Target: a density of states near the Fermi level of 0.632 states/eV per atom, with a tolerance of 0.020 states/eV per atom, from a pool of 12 films that contain titanium. We calculate candidates one by one with LDA in GPAW 26.7.0.

Here is the mean nearest-neighbour distance of each candidate, as found in earlier calculations.

```json
[
  {"candidate": "HfTiSi3Ge(100)", "crystal structure": "C2", "film": "6.4 Å", "mean nearest-neighbour distance (Å)": 2.5389},
  {"candidate": "TiRu(110)", "crystal structure": "CsCl type", "film": "10.7 Å", "mean nearest-neighbour distance (Å)": 2.5639},
  {"candidate": "TiSiGe(010)", "crystal structure": "Fdd2", "film": "4.3 Å", "mean nearest-neighbour distance (Å)": 2.4656},
  {"candidate": "TiMoSi4(110)", "crystal structure": "F222", "film": "6.0 Å", "mean nearest-neighbour distance (Å)": 2.4292},
  {"candidate": "TiTaGe2(010)", "crystal structure": "Amm2", "film": "6.0 Å", "mean nearest-neighbour distance (Å)": 2.5793},
  {"candidate": "TiNbO4(100)", "crystal structure": "Cmmm", "film": "9.9 Å", "mean nearest-neighbour distance (Å)": 1.8956},
  {"candidate": "ZrTiSi3Ge(100)", "crystal structure": "C2", "film": "6.5 Å", "mean nearest-neighbour distance (Å)": 2.5314},
  {"candidate": "TiTaSi2(010)", "crystal structure": "Cmmm", "film": "11.1 Å", "mean nearest-neighbour distance (Å)": 2.5501},
  {"candidate": "TiMo(110)", "crystal structure": "C2/m", "film": "3.9 Å", "mean nearest-neighbour distance (Å)": 2.3969},
  {"candidate": "TiN(001)", "crystal structure": "rock salt", "film": "4.2 Å", "mean nearest-neighbour distance (Å)": 2.0261},
  {"candidate": "TiSi(010)", "crystal structure": "Pnma", "film": "5.4 Å", "mean nearest-neighbour distance (Å)": 2.4166},
  {"candidate": "ZrTiN2(110)", "crystal structure": "P4/mmm", "film": "6.6 Å", "mean nearest-neighbour distance (Å)": 2.1174}
]
```

Among films that contain titanium, a larger mean nearest-neighbour distance has mostly gone with a higher density of states near the Fermi level in earlier results. That guides which candidate we try.

1. The first candidate is ZrTiN2(110), and its density of states near the Fermi level comes out as 0.441 states/eV per atom.
2. Below the target, so a larger mean nearest-neighbour distance is next: TiSi(010) with 2.4166 Å. Result: 0.618 states/eV per atom.

That matches the target 0.632 states/eV per atom within the tolerance, so this is the crystal we wanted.